Search for the biaxial strain in the (001) plane that brings the basal-plane phonon-limited resistivity at 300 K of TiC (rock salt) to 10.34 μΩ cm, within 0.20 μΩ cm, using r2SCAN calculations in the unnamed plane-wave code. We are restricted to -1.6, -0.8, +0.8 and +1.6 %. Any other setting cannot be run.

Run 1, at +0.8 %, gives 12.72 μΩ cm. Result above target, direction not yet known. A further run at +1.6 % gives 13.91 μΩ cm. From a linear estimate the target lies at about -0.80 %. The run at -0.8 %, as near as is available, gives 10.96 μΩ cm. A straight line through the last two runs reaches the target at about -1.30 %. Nearest available setting is -1.6 %, which gives 10.40 μΩ cm. This is close enough to 10.34 μΩ cm, so the search ends here, after four runs.